Aim: among 13 crystals of space group Cm, find one with a transverse speed of sound of 3.26 km/s, within 0.06 km/s. Candidates are calculated one by one with MACE-MPA-0 in MACE.

The table lists the mean nearest-neighbour distance for each candidate, taken from earlier calculations.

| candidate | mean nearest-neighbour distance (Å) |
|---|---|
| Zn3HgSe4 | 2.51 |
| Na4Mg4Sb3P | 2.80 |
| Al2Cd3SnO8 | 2.00 |
| Al5SbAs4 | 2.49 |
| AlGa2BAs4 | 2.31 |
| SiGe7Sn2 | 2.48 |
| Cd6TeSe5 | 2.71 |
| K3TaNb2O9 | 2.10 |
| Ti3NbO8 | 1.89 |
| Ta3Si4Ge2C5 | 1.98 |
| Zr2Hf2SeS7 | 2.56 |
| HfTi2WO8 | 1.92 |
| GeSn3C2 | 2.28 |

Earlier results for crystals of space group Cm show that those with a larger mean nearest-neighbour distance mostly have a lower transverse speed of sound. This guides the choice here, though the rule is drawn from crystals of space group Cm only.

First candidate: Zn3HgSe4. It gives 1.85 km/s. That is too low, so next comes a crystal with a smaller mean nearest-neighbour distance: Ti3NbO8, at 1.89 Å. It gives 3.53 km/s. Above the target, so the search moves to a larger mean nearest-neighbour distance. Al2Cd3SnO8, with 2.00 Å, gives 2.62 km/s. A straight line through the two latest results meets the target at a mean nearest-neighbour distance of about 1.92 Å. HfTi2WO8 (1.92 Å) is the nearest still untried, and it gives 2.66 km/s. Nothing suitable turned up in four runs. The guiding rule, applied to the results to date, places the mean nearest-neighbour distance between 1.89 Å and 1.92 Å. No untested candidate lies in that interval. The closest value was that of Ti3NbO8, at 3.53 km/s.